The aim is to find the pressure at which TaC (rock salt) has a volume per atom of 10.82 Å³, to within 0.01 Å³. Each trial setting is calculated with PBEsol using VASP. Runs are available at 0, 2.5, 5 and 7.5 GPa and at no other settings.

A first calculation at 7.5 GPa returns 10.74 Å³.

The value obtained so far is too low. Since pressure lowers the volume per atom, the next run uses 2.5 GPa, which gives 10.89 Å³.

From the last two results, a linear estimate places the target at roughly 4.8 GPa. The run at 5 GPa, the nearest available setting, yields 10.82 Å³.

This is within the tolerance, so the search is complete.